At which biaxial strain in the (010) plane does the strain normal to the plane of AlGaCd3SnO8 (Cm) come to -1.858 %, within 0.200 %? The search answers this with PBE calculations in SIESTA. Calculations are available only at -2, -1, +1 and +2 %.

The first run is at -2 %. It gives 2.445 %.

A result that is too high calls for a change of setting. The change is chosen because a crystal that is stretched in a plane usually gets thinner across it. +1 % is taken next. It yields -1.041 %.

The straight line through the last two points gives +1.7 %. The nearest possible setting is +2 %. There the value is -1.992 %.

The tolerance is met. The search took three runs in total.